Adjusting the strain along [11-20] under uniaxial stress to reach a target transverse strain in Co3NiSi8 (R-3m)

Here we search for the strain along [11-20] under uniaxial stress that gives Co3NiSi8 (R-3m) a transverse strain of -0.12 %, to within 0.03 %. The calculations are done with PET-OMAD-S, using UPET. Only the following settings are open to us for calculations: -1, -0.5, +0.5 and +1 %. Any answer must come from one of these.

The search starts at -1 %, where the result is 0.32 %. At this point the result is too high. Here a basic fact helps us: a crystal that is stretched in one direction usually shrinks across it. Following it, we choose +0.5 % for the next run and obtain -0.14 %. This is within the tolerance, so we stop. In total the search needed two runs.